# Searching crystals that contain boron for a target effective electron mass

Among 11 crystals that contain boron, we seek one with an effective electron mass of 0.529 mₑ, allowing a deviation of 0.010 mₑ. Each candidate is calculated separately with LDA, using CP2K. The following table lists the candidates together with their band gap, which earlier calculations had already provided.

```
candidate   structure  band gap (eV)
GaBP2           P-6m2           0.35
B4AsP3            R3m           1.06
Al2GaB2As5       Imm2           0.30
Ga2BP3           P3m1           0.72
InBN2          Pmn2_1           1.19
AlB3P2N2        P-6m2           0.56
InBN2           P-4m2           0.93
Al2GaB3N6        P31m           4.00
Al2GaBN4         Pmm2           2.68
AlBN2             R3m           3.12
GaB5P3N3         Amm2           0.40
```

The choice of candidates followed a trend seen in earlier results for crystals that contain boron, where a larger band gap mostly comes with a larger effective electron mass.

For Al2GaBN4, the first crystal tried, the result is 0.397 mₑ.

That result is too low, so the next candidate is a crystal with a larger band gap: Al2GaB3N6, whose band gap is 4.00 eV. It gives 0.695 mₑ.

Drawing a straight line through the two most recent results places the target near a band gap of 3.26 eV. The nearest remaining candidate is AlBN2 (3.12 eV), which yields 0.411 mₑ.

The search therefore closed without finding a suitable crystal. Both the rule that guided it and the values obtained so far suggest a band gap between 3.12 eV and 4.00 eV, yet none of the candidates still untried lies within those bounds. The value for AlBN2, 0.411 mₑ, was the closest one reached.